## Finding the strain along [11-20] under uniaxial stress that gives SiC (R3m) a chosen volume per atom

The task here is to find the strain along [11-20] under uniaxial stress at which the volume per atom of SiC (R3m) comes to 10.22 Å³, within 0.01 Å³. We answer it by calculation with Vashishta in LAMMPS 22 Jul 2025. For this question the available settings are -1.6, -0.8, 0, +0.8 and +1.6 %, and the answer must be drawn from among them.

We begin at 0 % and obtain 10.30 Å³. The value so far is too high. Since stretching a crystal usually gives it more volume, the next setting lies on the side that corrects this, and it is −0.8 %. It gives 10.26 Å³. A straight line through the last two points meets the target at about −1.60 %. The nearest available setting, −1.6 %, yields 10.22 Å³. That is within the tolerance, and the search stops here.